This section determines the biaxial strain in the (001) plane at which K2NaMnF6 (I4/mmm) has a volume per atom of 15.70 Å³, within 0.05 Å³, using MACE-MPA-0 in MACE 0.3.16. Calculations can only be run at -2.4, -1.2, 0, +1.2 and +2.4 %.

With the first setting, 0 %, the value is 15.46 Å³.

Because stretching a crystal usually gives it more volume, a value that is too low calls for a move toward +1.2 %. The run there gives 15.72 Å³.

That is close enough to 15.70 Å³, so the search stops after two runs.

About +1.11 % would give exactly 15.70 Å³, interpolating between the runs.